Our question concerns GaAlN2 (P-4m2): what biaxial strain in the (110) plane brings its maximum zone-centre phonon frequency without LO shift to 673 cm⁻¹, give or take 1 cm⁻¹? To find out, we run PBEsol calculations in VASP. The set of possible settings is fixed: runs can be made at -1.5, 0, +1.5 and +3 %, but not at any other value.

The first calculation, at -1.5 %, yields 694 cm⁻¹. Since the first run already sat at an end of the range and came out too high, the search can only move the other way. 0 % gives 687 cm⁻¹. If we draw a straight line through the two most recent results, it meets the target near +3.0 %. We therefore run at +3 %, the closest setting we can use, and get 673 cm⁻¹. Since the value now falls within the tolerance, no further runs are needed, and the search finishes after three runs.